### Tuning the distance to the site's neighbours of GaSb (zinc blende) by share of Ga replaced by Ge

Using GPAW with PBEsol, the search determines the share of Ga replaced by Ge at which the distance to the site's neighbours of GaSb (zinc blende) equals 2.694 Å, within a tolerance of 0.003 Å. Calculations are limited to a fixed set of settings, namely 0, 6.25, 12.5 and 25 %.

The initial run is made at 12.5 % and returns 2.708 Å.

Because the result is too high and one run cannot tell which way to go, 6.25 % is tried as a second setting, giving 2.695 Å.

Since the result falls inside the tolerance, the search is complete after two runs.